Determination of the biaxial strain in the (0001) plane that yields a target density in In5Cl9 (R-3c)

We determine the biaxial strain in the (0001) plane at which the density of In5Cl9 (R-3c) reaches 3.866 g/cm³ to within 0.010 g/cm³, using PBEsol calculations performed with VASP 6.6.1. Calculations could be carried out only at -2.4, -1.2, 0, +1.2 and +2.4 %.

The search starts at 0 % and returns 3.942 g/cm³.

The current value is too high. As stretching a crystal usually lowers its density, the appropriate next setting is +1.2 %, for which the calculation returned 3.867 g/cm³.

This meets the target: at +1.2 %, the value is 3.867 g/cm³, after two runs in total.